The task is to find the biaxial strain in the (0001) plane at which Ta3NbV2N6 (P321) has an in-plane stress of 9.3 GPa. A deviation of 1.0 GPa is allowed. Each run is a calculation with PBE, done in CP2K. Only the following settings can be computed: -1.6, -0.8, +0.8 and +1.6 %.

The first setting is +0.8 %. The value there is 5.1 GPa. The value so far is too low. We know that more stretching needs more tensile stress. So the next setting is +1.6 %, on the side this points to. It gives 9.9 GPa. The result lies within the tolerance. We are done after two runs. The exact target of 9.3 GPa would lie at about +1.500 %, by interpolation between the runs.